This entry records a search for the strain along [100] under uniaxial stress at which Al4SbAs2P (Pmm2) attains a band gap of 0.758 eV to within 0.006 eV, using PBE+D4 in CP2K 2026.2. Calculations for this entry are available only at 0, +0.8, +1.6 and +2.4 %.

A first calculation at 0 % returns 0.711 eV. The opening run sat at the end of the available range and fell short of the target. Only one direction is left to try, so +1.6 % follows, with a result of 0.797 eV.

A straight line through the last two runs reaches the target at about +0.87 %. The nearest available setting is +0.8 %, which gives 0.760 eV. The result lies within the allowed deviation from the target, so the search ends after three runs.